**Finding a chosen maximum zone-centre phonon frequency without LO shift in one of the crystals of three elements**

Candidates: 13 crystals of three elements. Wanted: a maximum zone-centre phonon frequency without LO shift of 172.83 cm⁻¹, tolerance 20.00 cm⁻¹. The maximum zone-centre phonon frequency without LO shift is computed candidate by candidate with SevenNet-l3i5 in SevenNet.

For each candidate, the mean nearest-neighbour distance is already known from earlier calculations. The values are:

```
candidate  structure  mean nearest-neighbour distance (Å)
Co2Rh3Ru        C2/m                               2.5887
FeNiIr2       P4/mmm                               2.5501
Cu5AgSb2        Amm2                               2.5877
Al4CuPt       P4/mmm                               2.5668
CoCu2Au        F-43m                               2.5896
LuPt4P2     P4_2/mnm                               2.3868
Ge2SnN4       P2_1/m                               1.8825
Ga4BiSb3       P-4m2                               2.6963
ZrNbO4      P2_12_12                               2.0381
Bi4S3O3         P2/m                               2.5320
MoSiGe          F222                               2.5706
NaSmO2      P6_3/mmc                               2.2006
NbAlO4         I-4m2                               1.9507
```

For crystals of three elements, earlier results link mean nearest-neighbour distance and maximum zone-centre phonon frequency without LO shift. A larger mean nearest-neighbour distance mostly means a lower maximum zone-centre phonon frequency without LO shift. The next candidate is chosen on that basis.

The search starts with LuPt4P2, which gives 369.62 cm⁻¹.

That is too high. Next comes a crystal with a larger mean nearest-neighbour distance: Ga4BiSb3, at 2.6963 Å. It gives 174.53 cm⁻¹.

With 174.53 cm⁻¹, Ga4BiSb3 meets the target. Two runs were needed.